The target is a shear modulus of 129.78 GPa within 5.00 GPa. Candidates are 12 crystals that contain silicon, calculated successively with PET-MAD-S 1.6+D3(BJ) in UPET. The volume per atom of each candidate is known from earlier calculations, as listed below.

```json
[
  {"candidate": "SnSiO4 (F-43m)", "volume per atom (Å³)": 22.108},
  {"candidate": "HfPtSi (half-Heusler)", "volume per atom (Å³)": 18.372},
  {"candidate": "Zr2Zn4SiGeN8 (P1)", "volume per atom (Å³)": 11.990},
  {"candidate": "HfSi3GeSnN8 (Pm)", "volume per atom (Å³)": 12.384},
  {"candidate": "V2MoSiO10 (P-4)", "volume per atom (Å³)": 12.147},
  {"candidate": "Si4GePbN8 (F-43m)", "volume per atom (Å³)": 9.427},
  {"candidate": "Hf3SiGe2N8 (Pm)", "volume per atom (Å³)": 13.931},
  {"candidate": "HfSiO4 (F-43m)", "volume per atom (Å³)": 22.825},
  {"candidate": "Si3Ge3N8 (C2)", "volume per atom (Å³)": 10.262},
  {"candidate": "Si2Ge2SnC (P3m1)", "volume per atom (Å³)": 19.188},
  {"candidate": "W2MoSiGe5 (C2)", "volume per atom (Å³)": 14.410},
  {"candidate": "TiSi4GeN8 (F-43m)", "volume per atom (Å³)": 8.860}
]
```

Earlier results show that crystals that contain silicon with a larger volume per atom mostly have a lower shear modulus. The selection follows this trend. The first candidate, Si4GePbN8, gives 156.83 GPa. The result exceeds the target. Next is Zr2Zn4SiGeN8, with a larger volume per atom of 11.990 Å³, which yields 70.68 GPa. The linear estimate is a volume per atom of about 10.232 Å³. Si3Ge3N8, whose volume per atom is 10.262 Å³, comes nearest and gives 133.11 GPa. This crystal is the one sought, and the search ends.